### Finding the share of Sn replaced by Ge that gives Sn (diamond) a chosen Young's modulus

I want to find the share of Sn replaced by Ge at which Sn (diamond) has a Young's modulus of 77.1 GPa, within 3.0 GPa. For this I use PBE in the unnamed code. The runs I have available cover 0, 12.5, 62.5, 87.5 and 100 % and nothing in between.

At 0 % I obtain 51.5 GPa. My first run used a setting at one end of the range, and the value came out too low. That leaves settings on one side only, so I try 12.5 % next, which gives 53.5 GPa. The value moved towards the target without reaching it, so I go further, to 87.5 %. It gives 92.7 GPa. A straight line through the last two runs reaches the target at about 58 %. The nearest setting available is 62.5 %, which gives 75.7 GPa. The result lies within the tolerance of the target, so I am done after four runs.